Searching over the share of Sn replaced by Si for a wanted band gap in Li2SnF6 (P321)

The question is at what share of Sn replaced by Si the band gap of Li2SnF6 (P321) equals 9.533 eV, give or take 0.400 eV. Each run is an HSE06 calculation in the unnamed code. The available settings are 0, 33.3, 66.7 and 100 %, and no others.

The first run, at 33.3 %, gives 8.210 eV. That is too low. One run alone does not tell which way to go, so the next is at 0 %. It gives 8.004 eV. That moved the wrong way. We switch to the other side and try 66.7 %, which gives 8.667 eV. The last step helped but fell short, so we go on to 100 %, which gives 10.869 eV. The search ends without a match. The target of 9.533 eV falls between the results for 66.7 % and 100 %, two neighbouring settings, and neither result is close enough. 66.7 % comes nearest with 8.667 eV. Interpolating linearly puts the target at about 80 %.